The search concerned GeBi2Te4 (single layer): at which biaxial strain in its plane would its mean nearest-neighbour distance be 3.051 Å, within 0.001 Å? It was carried out with PBE in VASP 6.6.1. Calculations could be performed at -1, 0, +1 and +2 %, and at these settings alone.

The value obtained in the first run, at 0 %, was 3.041 Å.

The current result was too low. As stretching a crystal usually moves its atoms apart, the setting was moved to +1 %, where the value came out at 3.051 Å. This lay within the tolerance of the target, and the search ended there after two runs.